At which pressure does the volume per atom of Zr5CN4 (R-3m) reach 12.033 Å³, within 0.020 Å³? Calculations with PET-MAD-S 1.6 in UPET answer this. The possible settings are 0, 2, 4 and 6 GPa, and no others.

The first run, at 0 GPa, gives 12.351 Å³. The value so far is too high. Since pressure lowers the volume per atom, the next setting is 4 GPa, which gives 12.127 Å³. A linear estimate from the last two runs puts the target at about 5.7 GPa, so we run the closest setting, 6 GPa, and get 12.020 Å³. The result is within tolerance, which ends the search after three runs.